We look for a change in volume per atom of 2.617 %, within 0.200 %, among 9 selenium-doped crystals. Each candidate is calculated separately. The method is BEEF-vdW, the program VASP 6.6.1.

Earlier calculations give the distance to the site's neighbours of each candidate. The table below lists them.

```
candidate	crystal structure	defect	mean distance to neighbours (Å)
PdTe	NiAs type	Se-doped, cell of 32 atoms	2.80
GaIn4SbP4	R3m	Se-doped, cell of 30 atoms	2.75
MgO	rock salt	Se-doped, cell of 54 atoms	2.32
Si3N4	P6_3/m	Se-doped, cell of 28 atoms	1.98
Ba3SiO5	I4/mcm	Se-doped, cell of 36 atoms	2.25
Zr3Te2	I4/mmm	Se-doped, cell of 25 atoms	2.80
Hf3Te2	I4/mmm	Se-doped, cell of 25 atoms	2.79
MgAl2O4	Cmcm	Se-doped, cell of 70 atoms	2.29
ZnO	wurtzite	Se-doped, cell of 36 atoms	2.29
```

The distance to the site's neighbours helps us here. In earlier results for selenium-doped crystals, crystals with a larger distance to the site's neighbours mostly had a smaller change in volume per atom.

The search begins with Se-doped Si3N4, which gives 3.071 %.

The value is above the target. Next comes Se-doped Ba3SiO5, whose distance to the site's neighbours is larger at 2.25 Å. The result is 6.065 %.

Against the rule of thumb, Se-doped Ba3SiO5 takes us away from the target. The distance to the site's neighbours is not the only factor. The search continues. Since the value is too high, the next choice is Se-doped GaIn4SbP4, whose distance to the site's neighbours is larger at 2.75 Å. The result is 2.105 %.

This is too low. So we pick a crystal with a smaller distance to the site's neighbours: Se-doped MgO, with 2.32 Å. It gives 2.715 %.

With this crystal the search is complete.